Target volume per atom of Al2O3 (R-3c) and the biaxial strain in the (11-20) plane that yields it

Calculations with PET-MAD-S 1.6 in UPET determine at which biaxial strain in the (11-20) plane the volume per atom of Al2O3 (R-3c) comes to 8.42 Å³ within 0.01 Å³. The available settings are limited to -0.75, 0, +0.75 and +1.5 %.

The search begins at 0 %, which gives 8.51 Å³.

We know that stretching a crystal usually gives it more volume. As the present value is too high, the search continues with −0.75 % and obtains 8.42 Å³. This satisfies the tolerance, and the search concludes.